**Search over pressure for a chosen minimum direct gap of Li2TaNbO6 (R3)**

The task is to find the pressure at which Li2TaNbO6 (R3) has a minimum direct gap of 3.552 eV, to within 0.009 eV. I use PBEsol in VASP for the runs. Calculations can be run at 0, 2, 4, 6 and 8 GPa, but not at values in between or beyond these.

The first run, at 0 GPa, gives 3.525 eV. Run one was made at the extreme setting and fell short of the target. With the remaining settings all on one side, 2 GPa came next. Its result was 3.570 eV. The search ends without a match. The target of 3.552 eV lies between the results for 0 GPa and 2 GPa, two neighbouring settings, but neither result is within the tolerance. The closest is 2 GPa, with 3.570 eV. A straight line between the two results reaches the target at about 1.2 GPa.